# A target density among crystals of 5 elements

The task is to find, among 10 crystals of 5 elements, one with a density of 2.48 g/cm³, give or take 0.10 g/cm³. Each candidate is calculated in turn with PBE in VASP.

The mean atomic mass of each candidate is known in advance, as the table shows:

```
candidate,structure,mean atomic mass (u)
Rb2ZnGaC6N6,Fm-3m,29
ZrZn6In3N5O5,P1,49
YTl2OsC6N6,Fm-3m,53
Sr2AlPtC6N6,Fm-3m,35
Mg2AlCoC6N6,Fm-3m,18
KCdCO3F,P-6m2,33
KCaLaFeO6,F-43m,37
Ba2MgAlC6N6,Fm-3m,30
MgTl2PtC6N6,Fm-3m,49
Al3Ga5In2Tl2N12,P1,52
```

For crystals of 5 elements, the mean atomic mass and the density tend to rise together. Earlier results show that a higher mean atomic mass mostly means a higher density. The search follows that hint.

1. The search opens with Sr2AlPtC6N6. Its density is 2.92 g/cm³.
2. That is too high, so the next candidate should have a lower mean atomic mass. The choice is Ba2MgAlC6N6, whose mean atomic mass is 30 u. It gives 2.69 g/cm³.
3. By a linear estimate, the target sits at a mean atomic mass of about 25 u. The best match left is Rb2ZnGaC6N6, whose mean atomic mass is 29 u. The calculation gives 2.42 g/cm³.

That result is close enough to the target of 2.48 g/cm³. The search ends with this crystal.